There are 12 crystals that contain aluminium to choose from. The target is a density of 7.4 g/cm³, with a tolerance of 0.2 g/cm³. The candidates are calculated one after another with PBEsol in the unnamed code.

The mean atomic mass is already known for every candidate. It is listed in the table below.

| candidate | structure | mean atomic mass (u) |
|---|---|---|
| AlInP2 | R3m | 50.9 |
| AlNi2W | Heusler | 82.1 |
| TaAl4W | P4/mmm | 78.8 |
| Al2AsP | Pm | 40.0 |
| Ti2Al5Ni2Rh5 | P4mm | 61.6 |
| Ca2AlAgTe4 | I-42m | 90.7 |
| Y4AlGaIn4N10 | Pm | 52.6 |
| Ti2AlN | R-3m | 34.2 |
| AlGaIn2Sb4 | P3m1 | 101.7 |
| Al3NiRu2 | Cmmm | 57.0 |
| Nb3Al | Immm | 76.4 |
| TiAl5Co | P4/mmm | 34.5 |

We use a trend to guide the search. For crystals that contain aluminium, earlier results link a higher mean atomic mass to a higher density in most cases. First, Ti2AlN is calculated. The result is 4.4 g/cm³. The result falls short of the target. The next crystal needs a higher mean atomic mass. Al3NiRu2 fits this with 57.0 u. Its result is 7.4 g/cm³. This crystal meets the target. No further candidates need to be checked.